Among 11 crystals that contain bismuth, we seek a crystal whose Young's modulus equals 33.53 GPa to within 5.00 GPa. Candidates are calculated one after the other with PET-OMAD-S, using UPET. From earlier calculations, the mean nearest-neighbour distance of the candidates is as follows.

| candidate | mean nearest-neighbour distance (Å) |
|---|---|
| Hg2BiSbAs2 (Pm) | 2.8234 |
| In6BiSb5 (P-4m2) | 2.8293 |
| Zr2GaBi (Amm2) | 2.7603 |
| Hf6W6BiSb3 (R3) | 2.7087 |
| Y4Pd4SiBi (P4/m) | 2.7944 |
| Pt6BiSb (I4mm) | 2.7780 |
| ZnSiBiAs (R3m) | 2.4548 |
| NbBiO4 (Cmmm) | 2.0376 |
| Pd2BiAs (P-6m2) | 2.6808 |
| AlTl5Bi6 (I4/mmm) | 3.3769 |
| NbFeBi (half-Heusler) | 2.6011 |

Among crystals that contain bismuth, a larger mean nearest-neighbour distance has mostly gone with a lower Young's modulus in earlier results, and the choice is made accordingly.

1. The search begins with Hf6W6BiSb3. Its Young's modulus is 195.82 GPa.
2. Since the value is too high, the search moves to a larger mean nearest-neighbour distance and takes AlTl5Bi6 (3.3769 Å), which yields 29.32 GPa.

This is the crystal that was looked for, and the search stops here.